Bulk modulus of In2CdSnAs4 (I-42m) as a function of share of As replaced by P

For In2CdSnAs4 (I-42m), which share of As replaced by P gives a bulk modulus of 61.3 GPa within 0.5 GPa? Calculations with r2SCAN in VASP 6.6.1 decide. Only the settings 0, 25, 50, 75 and 100 % are available for calculation.

Run 1 (25 %): 59.0 GPa. Below the target, with no direction known from a single run. Run 2, at 50 %: 61.5 GPa. That meets the target: 50 %, with 61.5 GPa, after two runs. Interpolation between the runs places exactly 61.3 GPa at about 48.0 %.